Question: at which biaxial strain in the (001) plane does the volume per atom of YCuSO (Pmm2) reach 17.339 Å³, within 0.020 Å³? Calculations with MACE-MPA-0 in MACE 0.3.16 answer it. The only available settings are 0, +0.8, +1.6 and +2.4 %.

At 0 %, the first run gives 17.228 Å³. Because stretching a crystal usually gives it more volume, a value that is too low points to +0.8 % as the next setting. It gives 17.351 Å³. This meets the target of 17.339 Å³ within tolerance, and no further runs are needed.